# Finding the share of S replaced by Sb that gives Bi2S3 (R-3m) a desired distance to the site's neighbours

Using VASP with rev-vdW-DF2, we looked for the share of S replaced by Sb at which Bi2S3 (R-3m) attains a distance to the site's neighbours of 3.0252 Å, accepting results within 0.0010 Å. Runs are available at 0, 4.76, 8.33 and 16.67 % and at no other settings.

Beginning at 8.33 %, we find 3.0221 Å. This is too low, and a single run does not tell us which way to go, so we made a second run at 0 %. It gives 2.7452 Å. The last step went the wrong way, so the next run is on the other side, at 16.67 %. It gives 3.0246 Å. This is within the tolerance of the target value, so the search ends here after three runs.